Which of the 10 crystals of three elements reaches an estimated Vickers hardness of 7.6 GPa, within 0.2 GPa, follows from calculations with r2SCAN+rVV10 in VASP 6.6.1, run for one candidate at a time. The following table gives the bulk modulus of each candidate from earlier calculations.

\begin{tabular}{lrr}
\hline
candidate & structure & bulk modulus (GPa) \\
\hline
GaIn3Sb4 & P-43m & 47 \\
Al3AsP2 & P3m1 & 87 \\
InAlSb2 & P-4m2 & 52 \\
GaIn3As4 & P-43m & 63 \\
Si5Ge2C & P-42m & 109 \\
GaIn3N4 & P-43m & 161 \\
SiGeSn2 & P-4m2 & 62 \\
In4AsN3 & P-43m & 110 \\
Al3As2P & I-4m2 & 83 \\
Ga3AsP2 & P3m1 & 85 \\
\hline
\end{tabular}

Earlier results for crystals of three elements show that those with a higher bulk modulus mostly have a higher estimated Vickers hardness. This guides the choice of candidates.

Starting with GaIn3N4, the search obtains 9.4 GPa.

The result exceeds the target. The search moves to a lower bulk modulus and takes Si5Ge2C (109 GPa), which gives 11.6 GPa.

Against the rule of thumb, Si5Ge2C lands further from the target. The bulk modulus is not all that counts. Since the value lies above the target, the search picks InAlSb2, whose bulk modulus of 52 GPa is lower. It gives 4.0 GPa.

A linear estimate from the last two results places the target near a bulk modulus of 79 GPa. The closest candidate left is Al3As2P, at 83 GPa, which yields 7.1 GPa.

By a linear estimate, the target corresponds to a bulk modulus of about 88 GPa. Of the candidates left, Al3AsP2 with 87 GPa comes closest and returns 7.5 GPa.

This crystal meets the target of 7.6 GPa, so no further candidate follows.